**Exercise: setting the in-plane stress of LaSmSb2Te2 (P4mm) by changing the biaxial strain in the (100) plane**

Here the task is to tune the biaxial strain in the (100) plane until the in-plane stress of LaSmSb2Te2 (P4mm) is 0.90 GPa, within 0.10 GPa. The runs are done with PET-OMat-S in UPET. In this exercise, calculations are limited to -1.5, -0.75, +0.75 and +1.5 %.

Our first run is at -0.75 %. The result is -0.69 GPa.
So far the value is too low. Since more stretching needs more tensile stress, the next run uses +1.5 %, which gives 1.32 GPa.
Fitting a straight line through the last two runs gives about +1.03 % for the target. The next run is therefore at +0.75 %, the nearest available setting, and gives 0.67 GPa.
No setting reaches the target. The neighbouring settings +0.75 % and +1.5 % give results on either side of 0.90 GPa, but neither is within the tolerance. The closest is +0.75 %, with 0.67 GPa. A straight line between the two results reaches 0.90 GPa at about +1.02 %.